This brief records a search for the biaxial strain in the (001) plane that brings the minimum direct gap of GaInP2 (P-4m2) to 1.759 eV, to within 0.008 eV, using GLLB-SC as implemented in GPAW. Prior to these calculations, all structures were relaxed using PBEsol. Only the settings 0, +0.8, +1.6 and +2.4 % are accessible to the calculations.

The run at 0 % returns 1.850 eV. An extreme setting was used for the first run, and the resulting value exceeded the target. The remaining settings all lie on one side of it. Of these, +1.6 % came next and gave 1.754 eV. This meets the target within the tolerance. The search concludes after two runs.